### Which of the crystals of two elements has the wanted effective electron mass

Among 8 crystals of two elements, we look for an effective electron mass of 0.419 mₑ within 0.030 mₑ. Candidates are run one after another, with r2SCAN in GPAW 26.7.0.

The table lists the band gap of each candidate from earlier calculations.

| candidate | band gap (eV) |
|---|---|
| InF (rock salt) | 1.07 |
| CaCl2 (rutile) | 5.92 |
| CdCl2 (rutile) | 3.18 |
| MgO (wurtzite) | 4.22 |
| TiS2 (I-42d) | 1.72 |
| CdS (wurtzite) | 1.61 |
| InBr3 (R-3c) | 1.55 |
| PbS (P6_3/mmc) | 1.68 |

Earlier results show a trend for crystals of two elements. A larger band gap usually comes with a larger effective electron mass. We choose candidates with this in mind. For CdS, the first candidate, the effective electron mass is 0.156 mₑ. Below target. CdCl2 has a larger band gap, 3.18 eV, and gives 0.333 mₑ. Fitting a straight line to the last two results points to about 3.94 eV in band gap. Among those left, MgO is nearest with 4.22 eV. Its result is 0.366 mₑ. From the last two results, a straight line gives about 5.89 eV for the band gap. We take CaCl2 (5.92 eV) and get 0.920 mₑ. The search ends without a match. The results so far and the search rule point to a band gap between 4.22 eV and 5.92 eV. No untried candidate lies in that range. The closest result was for MgO, at 0.366 mₑ.